The density is to be calculated, candidate by candidate, for 11 crystals of space group I-4 until one matches 6.4 g/cm³ within 0.1 g/cm³. All runs use PET-OMAD-S in UPET 0.3.1. For all candidates, the mean atomic mass is available beforehand:

| candidate | mean atomic mass (u) |
|---|---|
| SrW2PbO8 | 65.9 |
| Si9Pb | 46.0 |
| Al2CdS4 | 42.1 |
| ZnCu2PbSe4 | 89.4 |
| InTlCu2Se4 | 95.3 |
| CdCuAgGeTe4 | 108.4 |
| MgGa2SiAs4 | 61.4 |
| Ga2CdS4 | 54.3 |
| AlGaCu2Se4 | 67.5 |
| CuAu2PS4 | 77.1 |
| Al4SbAs2P | 51.3 |

Guided by earlier results for crystals of space group I-4, in which the density is mostly higher where the mean atomic mass is higher, the search proceeds accordingly. For Al2CdS4, the first candidate, the density comes out as 3.2 g/cm³. The value is too low. Next comes ZnCu2PbSe4, with a higher mean atomic mass of 89.4 u, giving 6.4 g/cm³. This is the crystal sought, and the search ends after two runs.